## Searching among crystals that contain chlorine for a given band gap

In this exercise, the band gap of 11 crystals that contain chlorine is calculated candidate by candidate with PBE0@PBE in GPAW, until one is found at 7.995 eV within 0.200 eV. The structures on which these results rest had been relaxed with r2SCAN beforehand. For all candidates, the mean atomic mass is known in advance. The values are as follows.

```json
[
  {"candidate": "CaCl2", "structure": "Pnnm", "mean atomic mass (u)": 36.99},
  {"candidate": "AgCl", "structure": "rock salt", "mean atomic mass (u)": 71.66},
  {"candidate": "Na3YCl6", "structure": "R-3", "mean atomic mass (u)": 37.06},
  {"candidate": "Rb2InAgCl6", "structure": "Fm-3m", "mean atomic mass (u)": 60.63},
  {"candidate": "KClO3", "structure": "P2_1/m", "mean atomic mass (u)": 24.51},
  {"candidate": "Rb2SnCl6", "structure": "Fm-3m", "mean atomic mass (u)": 55.82},
  {"candidate": "Ca4CCl4", "structure": "I4/mmm", "mean atomic mass (u)": 34.90},
  {"candidate": "KCl", "structure": "CsCl type", "mean atomic mass (u)": 37.27},
  {"candidate": "Tl2GeSnCl6", "structure": "Pm", "mean atomic mass (u)": 81.28},
  {"candidate": "Li2ClF", "structure": "P4/mmm", "mean atomic mass (u)": 17.08},
  {"candidate": "Cs2SnI4BrCl", "structure": "I4mm", "mean atomic mass (u)": 111.94}
]
```

Since earlier results for crystals that contain chlorine show that a higher mean atomic mass mostly accompanies a smaller band gap, we let the mean atomic mass guide the choice.

We begin with KCl, for which the calculation gives 7.115 eV. This is too low, so a crystal with a lower mean atomic mass is taken next: KClO3, with a mean atomic mass of 24.51 u. It gives 7.995 eV. The result matches the target of 7.995 eV within the tolerance, so this is the crystal we were looking for.